**Searching crystals of space group Immm for a chosen band gap**

Which of 12 crystals of space group Immm has a band gap of 2.9 eV, to within 0.1 eV? We calculate the band gap for one candidate at a time, using HSE06 in VASP 6.6.1. The crystal structures used here had already been relaxed with r2SCAN, which is a different method. For every candidate we already know the mean atomic mass, as shown in the following table.

| candidate | mean atomic mass (u) |
|---|---|
| Ba2PdO3 | 72 |
| Ti2SiGeO8 | 27 |
| SnPb2Se3 | 128 |
| Sc2TeS2 | 56 |
| HfSn3O8 | 55 |
| ZrHf2TiO8 | 52 |
| Mg3Hg2O5 | 55 |
| TiSi2GeO8 | 25 |
| Sc4InN5 | 36 |
| Sr2PdO3 | 55 |
| Ca5Se4S | 55 |
| Ca2PdO3 | 39 |

We can use earlier results for crystals of space group Immm here: those with a higher mean atomic mass mostly have a smaller band gap, so this guides the choice.

Our first calculation is for Sc2TeS2, and it gives 1.6 eV. We are below the target, so we go to TiSi2GeO8, whose mean atomic mass is lower at 25 u. This gives 3.4 eV. A linear estimate from the last two results suggests a mean atomic mass of about 34 u. Among those left, Sc4InN5 is nearest at 36 u. Its result is 1.7 eV. If we draw a straight line through the last two results, the target falls at a mean atomic mass of roughly 28 u. The closest remaining candidate is Ti2SiGeO8 (27 u), which gives 2.8 eV. This lies within the tolerance, so we have found our crystal after four runs.